For Al7Sb2As2P3 (R3m), the biaxial strain in the (0001) plane is varied until the density is within 0.01 g/cm³ of 3.42 g/cm³. The runs use SevenNet-0 in SevenNet 0.13.0. Results can be obtained for -4.5, -3, -1.5 and 0 %, and for no setting in between or beyond.

Starting at -4.5 %, the result is 3.55 g/cm³. So far the result is too high. It is known that stretching a crystal usually lowers its density. This points to -3 % as the next setting, and it gives 3.48 g/cm³.

Fitting a straight line to the last two results puts the target near -1.7 %. The run is made at -1.5 %, the nearest available setting, giving 3.42 g/cm³. This is within the tolerance, and the search ends here.